At which number of layers does As (Cmce) have a band gap of 0.736 eV, to within 0.040 eV? Calculations with LDA in GPAW are used to answer this. Before these calculations, all structures were relaxed with r2SCAN+D3(BJ). At present, the calculations can be carried out at 1, 2, 3 and 5 layers only.

A first run at 2 layers comes out at 0.359 eV. That is too low, and one run does not show which way to go, so a second run follows at 1 layer. It gives 0.745 eV. This lies within the tolerance, so the search ends here.